For GeSnTeSe (R3m), which strain along [0001] under uniaxial stress gives a volume per atom of 28.756 Å³ within 0.020 Å³? Calculations with MACE-MPA-0 in MACE 0.3.16 decide. The admissible settings are 0, +1, +2 and +3 %, and no others.

The first run is at 0 % and gives 28.625 Å³. The value so far is too low. Since stretching a crystal usually gives it more volume, the next setting is +1 %, on the side this indicates. It gives 28.760 Å³. The target is 28.756 Å³, and this result is within the tolerance. Total: two runs. Exact value 28.756 Å³: at about +0.97 %, by interpolation between runs.